Searching among crystals of space group P3m1 that contain iodine for a target shear modulus

Here the search runs over 8 crystals of space group P3m1 that contain iodine, seeking a shear modulus of 17 GPa within 1 GPa. We compute one candidate at a time, with LDA in SIESTA 5.4.2.

The formation energy of each candidate is known from earlier calculations and is listed below.

```
candidate	formation energy (eV/atom)
Be2AsI	-0.16
Mg2PI	-0.75
Be2PI	-0.24
MgZnPI	-0.51
Li4I3Cl	-1.65
CuAgI2	-0.35
MgZnAsI	-0.48
Zn2PI	-0.31
```

The choice is guided by what earlier results show for crystals of space group P3m1 that contain iodine, namely that a higher formation energy mostly comes with a higher shear modulus.

Our first choice is Be2PI. Its shear modulus is 28 GPa. To bring the value down, we pick Mg2PI, whose formation energy of −0.75 eV/atom is lower. This yields 9 GPa. From a straight line through the last two results, the target should lie at a formation energy of about −0.54 eV/atom. Among the remaining crystals, MgZnPI is closest with −0.51 eV/atom. Its result is 8 GPa. Contrary to the rule of thumb, MgZnPI takes us further from the target. The formation energy is clearly not the only factor, and the search goes on. To bring the value up, we pick Zn2PI, whose formation energy of −0.31 eV/atom is higher. This yields 17 GPa. This is the crystal we were looking for, and the search ends here.